# A search for a wanted entropy at 298 K among crystals of space group Im-3m

The task is to find, among 14 crystals of space group Im-3m, a crystal with an entropy at 298 K of 40.31 J/(K·mol of atoms). The tolerance is 0.90 J/(K·mol of atoms). The calculations use PBEsol in VASP, one candidate at a time. The following table lists the volume per atom of the candidates. Each value is taken from earlier calculations.

| candidate | volume per atom (Å³) |
|---|---|
| RuOs3Si4 | 12.605 |
| Ti4Fe3Re | 13.053 |
| Al4RhIr3 | 13.319 |
| Mg4AgAu3 | 17.308 |
| Y4CdHg3 | 24.726 |
| Al4RuOs3 | 13.376 |
| ZnAl3Rh4 | 13.108 |
| Ti4BeRu3 | 13.838 |
| Y4Cd3Hg | 24.933 |
| Al3Ru4Si | 12.871 |
| ScAl3Ir4 | 14.041 |
| Sc4CuRu3 | 16.007 |
| Li3ScPd4 | 14.019 |
| Y4CuIr3 | 19.505 |

Among crystals of space group Im-3m, a larger volume per atom mostly goes with a higher entropy at 298 K. Earlier results show this. We use it to choose the next candidate. Li3ScPd4 is the first candidate. It gives an entropy at 298 K of 29.98 J/(K·mol of atoms). The value is too low. We therefore choose a crystal with a larger volume per atom. That crystal is Y4CuIr3, with 19.505 Å³. It gives 40.56 J/(K·mol of atoms). The value meets the target of 40.31 J/(K·mol of atoms). The search ends with this crystal.